At which strain along [001] under uniaxial stress does the volume per atom of AlGa4InN6 (Cmmm) come to 10.30 Å³, within a tolerance of 0.01 Å³? To answer this, a series of rev-vdW-DF2 calculations was run in CP2K. Calculations are available only at -1.6, -0.8, 0, +0.8 and +1.6 %, so the answer can be given only in terms of these settings.

The first run, at 0 %, gives 10.24 Å³.

The present value is too low. Given that stretching a crystal usually gives it more volume, the appropriate step is towards +1.6 %, and the run at that setting returned 10.30 Å³.

This lies within the tolerance of the target, and the search therefore ends here.